Which of 11 crystals that contain aluminium reaches a Young's modulus of 85.6 GPa, within 2.0 GPa? To answer this, I computed the Young's modulus of one candidate at a time with PET-OMAD-S+D3(BJ) in UPET.

The volume per atom of every candidate is known from earlier calculations and is given in the following table.

```
candidate      structure  volume per atom (Å³)
AlP             wurtzite                  20.0
Al3InSb3As           R3m                  27.8
Al5GaAs2P4            Cm                  20.6
AlClO               Pmmn                  14.4
Al3GaIn2As3P3         Cm                  22.5
AlIn3Sb3As           R3m                  30.4
Al3GaInAs5            Pm                  23.1
AlIn3P4             Pmm2                  23.4
Al8Sb6AsP           Amm2                  26.2
AlB2Sb3           C222_1                  20.6
ScAl3B4N8             Pm                   8.6
```

Among crystals that contain aluminium, a larger volume per atom has in earlier calculations mostly gone together with a lower Young's modulus, and I relied on this to choose the next candidate. The search opened with Al3InSb3As, which yielded 68.5 GPa. The result lies below the target, which calls for a smaller volume per atom. I took Al8Sb6AsP, at 26.2 Å³, and its calculation gave 76.5 GPa. A straight line through the last two results puts the target at a volume per atom of about 24.4 Å³. Of the remaining candidates, AlIn3P4 comes closest, at 23.4 Å³, and it gave 84.3 GPa. The crystal thus meets the criterion, and the search was complete after three runs.